This search varies the biaxial strain in the (100) plane for Co2CuRu (Cm) until its density comes within 0.04 g/cm³ of 9.56 g/cm³. Each run uses PBE in VASP. Runs are possible only at -3, -1.5, 0, +1.5 and +3 %.

At -1.5 %, the first result is 9.98 g/cm³. Because stretching a crystal usually lowers its density, a value that is too high calls for a step toward 0 %. That run yields 9.77 g/cm³.

A straight line through the last two results puts the target at roughly +1.5 %. At +1.5 %, the nearest setting available, the value is 9.56 g/cm³. That is within the tolerance. The search ends after three runs.